The task is to find which of 9 crystals that contain caesium has a maximum zone-centre phonon frequency without LO shift of 362 cm⁻¹, within 20 cm⁻¹. The maximum zone-centre phonon frequency without LO shift is calculated for one candidate at a time, with PBE in VASP 6.6.1. The following table gives the mean nearest-neighbour distance of each candidate. The values come from earlier calculations.

```json
[
  {"candidate": "CsRbSiF6", "structure": "F-43m", "mean nearest-neighbour distance (Å)": 2.05},
  {"candidate": "CsCl", "structure": "CsCl type", "mean nearest-neighbour distance (Å)": 3.64},
  {"candidate": "Cs2CuAsBr6", "structure": "Fm-3m", "mean nearest-neighbour distance (Å)": 2.92},
  {"candidate": "CsCaCl3", "structure": "cubic perovskite", "mean nearest-neighbour distance (Å)": 2.96},
  {"candidate": "Cs6I4O", "structure": "R-3c", "mean nearest-neighbour distance (Å)": 3.31},
  {"candidate": "CsV2P2", "structure": "I4/mmm", "mean nearest-neighbour distance (Å)": 2.64},
  {"candidate": "CsLiICl", "structure": "R3m", "mean nearest-neighbour distance (Å)": 3.10},
  {"candidate": "Cs2RbBiF6", "structure": "Fm-3m", "mean nearest-neighbour distance (Å)": 2.57},
  {"candidate": "CsScHf2O6", "structure": "P4/mmm", "mean nearest-neighbour distance (Å)": 2.20}
]
```

Among crystals that contain caesium, a larger mean nearest-neighbour distance mostly goes with a lower maximum zone-centre phonon frequency without LO shift. The search uses this to pick candidates.

Candidate 1 is Cs2RbBiF6, with a maximum zone-centre phonon frequency without LO shift of 440 cm⁻¹.

This result is too high. A crystal with a larger mean nearest-neighbour distance is therefore next. This is CsV2P2, with a mean nearest-neighbour distance of 2.64 Å. It gives 372 cm⁻¹.

This value is close enough to the target. No further crystal is checked.